The biaxial strain in the (0001) plane is to be found at which GaS (P6_3/mmc) has a density of 3.89 g/cm³, within 0.01 g/cm³. Calculations are done with PBE+D3(BJ) in Quantum ESPRESSO. No settings other than -1.6, -0.8, 0, +0.8 and +1.6 % are available for runs.

A first run at +1.6 % gives 3.85 g/cm³. The value so far is too low. Since stretching a crystal usually lowers its density, 0 % was run next. It gave 3.94 g/cm³. The last two runs, joined by a straight line, point to about +0.89 %. At +0.8 %, the nearest available, 3.90 g/cm³ is obtained. The target of 3.89 g/cm³ is met within the tolerance. The search is complete after three runs.

The runs are collected in the following table, in the order in which they were carried out.

```
strain (%),density (g/cm³)
1.6,3.85
0,3.94
0.8,3.90
```